## Screening crystals of two elements for a target density

Problem: which of 12 crystals of two elements has a density of 2.9 g/cm³, within 0.2 g/cm³? The density is calculated for one candidate at a time with r2SCAN+D3(BJ) in VASP.

The candidates, with their known mean atomic mass, are:

```
candidate           mean atomic mass (u)
CoO (CsCl type)                     37.5
LiF (rock salt)                     13.0
RbCl (rock salt)                    60.5
MoTe2 (P2_1/m)                     117.0
BaNa (CsCl type)                    80.2
AlN (P6_3/mmc)                      20.5
TiAl (WC type)                      37.4
TiS2 (CdI2 type)                    37.3
Ti2O (CdI2 type)                    37.2
BiSb (R3m)                         165.4
BAs (zinc blende)                   42.9
PtSe (zinc blende)                 137.0
```

For crystals of two elements, a higher mean atomic mass mostly goes with a higher density, as earlier results show. We use this to choose.

A first calculation on AlN returns 3.5 g/cm³. Too high, then. Next is LiF, whose mean atomic mass of 13.0 u is lower, and it yields 2.8 g/cm³. With this crystal the search ends after two runs.